Search over strain along [1-100] under uniaxial stress for a target density of GaInN2 (P3m1)

The target was a density of 6.481 g/cm³ for GaInN2 (P3m1), with a tolerance of 0.007 g/cm³, and the setting to find was the strain along [1-100] under uniaxial stress. All runs used PBE in VASP. Runs were possible at -4.5, -3, -1.5 and 0 % and at no other settings.

The first run, at 0 %, gave 6.345 g/cm³. The result so far was too low, and stretching a crystal usually lowers its density. That pointed to -3 % as the next setting, which gave 6.436 g/cm³. The last two runs, joined by a straight line, pointed to about -4.5 %. The closest setting I could use was -4.5 %, and it gave 6.481 g/cm³. Since that was close enough to 6.481 g/cm³, no further runs were needed.